Reaching a target band gap for WMo3Te7Se (P3m1) by varying the biaxial strain in the (0001) plane

We look for the biaxial strain in the (0001) plane that brings the band gap of WMo3Te7Se (P3m1) to 0.71 eV, with a tolerance of 0.01 eV. The calculations use r2SCAN+rVV10 as implemented in VASP 6.6.1. The calculations are limited to a fixed set of settings, namely -1.5, -0.75, 0, +0.75 and +1.5 %.

The first run, at -0.75 %, gives 0.68 eV.

Since the result is too low and the direction is not yet known, a second run at +0.75 % is needed. It yields 0.51 eV.

That moved away from the target, so we turn around and try -1.5 %, which yields 0.71 eV.

Since this lies within the tolerance, no further runs are needed.